Screening crystals that contain tantalum for a chosen bulk modulus

Goal: among 10 crystals that contain tantalum, find one whose bulk modulus is 166 GPa within 7 GPa. Calculations use MACE-MPA-0 in MACE, one crystal at a time.

The table lists the volume per atom of each candidate from earlier calculations.

| candidate | structure | volume per atom (Å³) |
|---|---|---|
| TaNb5N6 | P-6 | 11.497 |
| TiTa2Si4Ge2 | C2 | 14.848 |
| Ta2W2CN3 | P3m1 | 10.394 |
| HfTaNb2C4 | C2/m | 11.607 |
| LaTaGe2O6 | C2/m | 15.089 |
| Ta3MoSi4Ge4 | I4mm | 15.095 |
| Ti2TaAl3 | Pmmm | 16.278 |
| TaNbV2Ni12 | Fmm2 | 11.870 |
| ScTaGe2O8 | I-4 | 10.340 |
| Ta2AlRuPb4O12 | I4/mmm | 13.020 |

In crystals that contain tantalum, a lower bulk modulus mostly goes with a larger volume per atom, according to earlier results. This guides the search.

For TaNb5N6, the first candidate, the bulk modulus is 329 GPa. This is too high, so we pick a crystal with a larger volume per atom: Ta3MoSi4Ge4, at 15.095 Å³. It gives 160 GPa. This crystal is the one we were looking for.